At which pressure does Cd3Hg2Te5 (R3m) have a density of 6.45 g/cm³, within 0.02 g/cm³? The calculations below, done with PET-OMat-S in UPET 0.3.1, answer this. Runs are possible only at 0, 0.5, 1 and 1.5 GPa.

Run one, at 1.5 GPa: 6.50 g/cm³.

The value so far is too high. Since pressure raises the density, the next run was 0.5 GPa, which gave 6.33 g/cm³.

The linear estimate from the last two runs is about 1.21 GPa. The closest setting available is 1 GPa, giving 6.42 g/cm³.

There is no setting that meets 6.45 g/cm³ within the tolerance. The results for the neighbouring settings 1 GPa and 1.5 GPa lie on either side of it, and neither is close enough. 1 GPa is the closer one, at 6.42 g/cm³. Joining the two results with a straight line gives about 1.19 GPa for the target.